You wanted to know which of the 9 crystals that contain carbon has an estimated Vickers hardness of 7.5 GPa, within 0.7 GPa. Since the estimated Vickers hardness has to be calculated for one candidate at a time, I ran them one after another with PBEsol in GPAW 26.7.0.

The following table gives the volume per atom of all the candidates, as found in earlier calculations.

| candidate | volume per atom (Å³) |
|---|---|
| Si3Ge2C (Cmc2_1) | 16.79 |
| GeC (wurtzite) | 12.00 |
| SiC (P6_3mc) | 10.41 |
| Ge7C (P3m1) | 20.14 |
| Si6Ge5C (P31m) | 19.04 |
| Si5Ge2C3 (C2) | 13.90 |
| Si7C (P-43m) | 17.24 |
| SiC (wurtzite) | 10.40 |
| Si4GeC3 (P-43m) | 12.68 |

The choice was guided by earlier results for crystals that contain carbon, where those with a larger volume per atom mostly have a lower estimated Vickers hardness.

The first candidate was Si4GeC3, with an estimated Vickers hardness of 15.7 GPa.

To bring the value down, the next candidate needed a larger volume per atom, so I took Si3Ge2C (16.79 Å³), which gave 11.6 GPa.

Since the result was above the target, I moved to Si6Ge5C, with a larger volume per atom of 19.04 Å³, and got 9.7 GPa.

Being too high, the result pointed to a crystal with a larger volume per atom. That was Ge7C, at 20.14 Å³, with a result of 7.2 GPa.

This is therefore the crystal the search was meant to find, reached after four runs.